Which share of Si replaced by Al brings the mean nearest-neighbour distance of RuWSi (P-62m) to 2.4998 Å, within 0.0020 Å, was established by successive PBE calculations with VASP. Only the settings 0, 33.3, 66.7 and 100 % can be examined, as the runs are restricted to these values.

A first run at 0 % produces 2.4499 Å. With the first run placed at one end of the range of settings and its result too low, the remaining candidates all lay on one side, and the following run, at 33.3 %, gave 2.4661 Å. Continuing in the same direction, the calculation at 66.7 % gives 2.4693 Å. The last step went in the right direction but not far enough, so the next calculation is made further on, at 100 %. It gives 2.4989 Å. That result falls within the tolerance, which brought the search to an end.